Adjusting the biaxial strain in the (0001) plane to bring Cu3BiS3 (R-3) to a target in-plane stress

Cu3BiS3 (R-3): which biaxial strain in the (0001) plane gives an in-plane stress of 2.006 GPa, to within 0.200 GPa? Calculations with PBEsol in VASP should answer this. We are restricted to -1.6, -0.8, +0.8 and +1.6 %. Any other setting cannot be run.

At +0.8 % the result is 1.022 GPa.
The result is too low, and more stretching needs more tensile stress. Moved to +1.6 % accordingly, which gives 1.972 GPa.
Inside the tolerance, so search finished. Total: two runs.